We search 12 crystals of space group Immm for a density of 4.84 g/cm³, within 0.20 g/cm³, calculating one candidate at a time with SevenNet-l3i5 in SevenNet. The mean atomic mass is known for each crystal, and we list it below:

```
candidate   mean atomic mass (u)
Li2CuO2                       22
TiSiSn2O8                     37
TaNb2C3                       67
Li9BiSb2                      43
HfNb3O8                       49
Sc3Ti2N3O4                    28
CoNi2Si6                      38
Al2CuAg2                      67
Co2NiSi6                      38
Na2CuO2                       28
Mg2HgO3                       50
NiPt2Si6                      69
```

We lean on a trend from earlier results. In crystals of space group Immm, the ones with a higher mean atomic mass mostly show a higher density, and that tells us where to look. First up is Sc3Ti2N3O4. It comes out at 4.12 g/cm³. That lands too low. We choose CoNi2Si6, which has a higher mean atomic mass of 38 u, and get 4.87 g/cm³. This crystal meets 4.84 g/cm³, and we need to look no further.